**TaNbTe2Se2 (single layer): lattice parameter a controlled by share of Se replaced by S**

We look for the share of Se replaced by S that brings the lattice parameter a of TaNbTe2Se2 (single layer) to 3.4731 Å, within 0.0060 Å, using PBE calculations in VASP. Only the settings 0, 25, 50, 75 and 100 % are available for runs.

First run: 25 %, giving 3.5270 Å. The value is above the target, but one run cannot show the direction. At 0 % the result is 3.5527 Å. By a straight line through the last two points, the target lies at about 77 %. 75 % is nearest and gives 3.4858 Å. Drawing a straight line through the last two results puts the target near 89 %. The run at 100 %, the nearest setting, gives 3.4577 Å. Result: no setting qualifies. The neighbours 75 % and 100 % bracket 3.4731 Å without reaching the tolerance. 75 % is nearer, with 3.4858 Å. On a straight line between them, 3.4731 Å is reached at about 86 %.